The question is which biaxial strain in the (0001) plane gives SnSe2 (CdI2 type) a maximum zone-centre phonon frequency without LO shift of 249.3 cm⁻¹, with a tolerance of 0.4 cm⁻¹. PBE+D3(BJ) calculations in GPAW 26.7.0 settle it. The available settings are -1.5, -1, -0.5 and 0 %. No other setting can be run.

At 0 %, the first calculation gives 241.4 cm⁻¹. The opening run, at the extreme setting, gave a value below the target. That leaves settings on a single side, and -0.5 % came next, with a result of 244.1 cm⁻¹. Drawing a straight line through the last two results puts the target near -1.46 %. The run at -1.5 %, the nearest setting, gives 249.5 cm⁻¹. This is within the tolerance. The search is complete after three runs.

All runs are collected in the following table in the order they were carried out.

```
strain (%)	max. phonon at Γ, no LO shift (cm⁻¹)
0	241.4
-0.5	244.1
-1.5	249.5
```